**Which strain along [001] under uniaxial stress brings the maximum atomic spin moment of AlCo (Pmm2) to a set value**

At which strain along [001] under uniaxial stress does AlCo (Pmm2) have a maximum atomic spin moment of 1.21 μB, within 0.01 μB? To find out, we run PBE calculations in VASP at several settings. Calculations are available only at -2.25, -1.5, -0.75 and 0 %, so the answer has to be chosen from among these settings.

We begin at 0 % and obtain 1.26 μB. We started at one end of the available settings, and the value there is too high. Only the settings on the opposite side can help, so the next run uses -1.5 % and yields 1.21 μB. That is close enough to the target, and the search is complete after two runs.